### Finding a crystal with a wanted band gap among crystals that contain lithium

The question is which of 9 crystals that contain lithium reaches a band gap of 0.461 eV, with a tolerance of 0.080 eV. PBE calculations in VASP test one candidate at a time. Earlier calculations supply the mean nearest-neighbour distance for all candidates, which are listed here.

| candidate | structure | mean nearest-neighbour distance (Å) |
|---|---|---|
| Li2NbSbO6 | R-3 | 1.99 |
| Li2SbH2Cl | Pm | 2.03 |
| LiCuBrF | R3m | 2.18 |
| Li6PbO5 | I4mm | 1.97 |
| Li3Bi2PS6 | P-3m1 | 2.67 |
| Li8WSnO8 | P-1 | 1.90 |
| Li5HfP3 | C2/c | 2.53 |
| Li2F | CdI2 type | 2.04 |
| Li4SiGeTe6 | Cm | 2.62 |

The choice rests on earlier results for crystals that contain lithium, in which a larger mean nearest-neighbour distance mostly comes with a smaller band gap.

1. First up is Li2F, with a result of 0.000 eV.
2. The value falls short, so the next candidate has a smaller mean nearest-neighbour distance: Li8WSnO8 (1.90 Å), giving 2.299 eV.
3. A straight line through the last two results puts the target at a mean nearest-neighbour distance of about 2.01 Å. Of those left, Li2NbSbO6 comes nearest (1.99 Å), and it gives 2.661 eV.
4. Against expectation, the value for Li2NbSbO6 moves off target. Other factors besides mean nearest-neighbour distance play a part, and the search goes on. Since the value is too high, Li2SbH2Cl follows, with its larger mean nearest-neighbour distance of 2.03 Å. The result is 0.395 eV.

This crystal meets the target within the tolerance, which ends the search.